A screen of crystals that contain nitrogen for a given minimum direct gap

Which of 10 crystals that contain nitrogen has a minimum direct gap of 3.881 eV, within 0.300 eV? We calculate the minimum direct gap for one candidate at a time, with G0W0@PBEsol in VASP. The crystal structures were relaxed beforehand with rev-vdW-DF2. Each candidate's mean atomic mass is known in advance. It is listed below.

| candidate | mean atomic mass (u) |
|---|---|
| BN (wurtzite) | 12.41 |
| BN (Fmm2) | 12.41 |
| Ga2B2PN3 (Pmm2) | 29.26 |
| BN (P-6m2) | 12.41 |
| GaN (P6_3/mmc) | 41.87 |
| BN (P6_3/mmc) | 12.41 |
| ScBN2 (P3m1) | 20.95 |
| AlN (P6_3/mmc) | 20.49 |
| BN (zinc blende) | 12.41 |
| BN (NiAs type) | 12.41 |

Earlier results hold a useful hint for crystals that contain nitrogen. Those with a higher mean atomic mass tend to have a smaller minimum direct gap. So the mean atomic mass guides the search.

We begin with BN (wurtzite) and obtain 10.178 eV. The value is above the target. Next comes Ga2B2PN3, whose mean atomic mass is higher at 29.26 u. The result is 2.439 eV. This lies below the target. So we move to a lower mean atomic mass. ScBN2 has 20.95 u and gives 3.229 eV. Too low. We need a lower mean atomic mass, so we take AlN (20.49 u). It gives 3.972 eV. The result is close enough to 3.881 eV, and the search stops here.